For AlB3PN3 (Imm2), the pressure is sought at which the lattice parameter c equals 4.9552 Å within a tolerance of 0.0020 Å. The lattice parameter c is calculated with rev-vdW-DF2 using VASP. Calculations are available only at 0, 1.5, 3, 4.5 and 6 GPa.

The first run, at 4.5 GPa, gives 4.9337 Å. The value obtained so far is too low. Since pressure usually shortens the lattice parameters, the next setting is 3 GPa, which gives 4.9441 Å.

On a linear estimate from the last two points, the target would be met at about 1.4 GPa. A run at 1.5 GPa, the nearest setting available, gives 4.9551 Å. With this result inside the tolerance, the search is complete after three runs.

The following table gives all runs in the order in which they were made.

| pressure (GPa) | c (Å) |
|---|---|
| 4.5 | 4.9337 |
| 3 | 4.9441 |
| 1.5 | 4.9551 |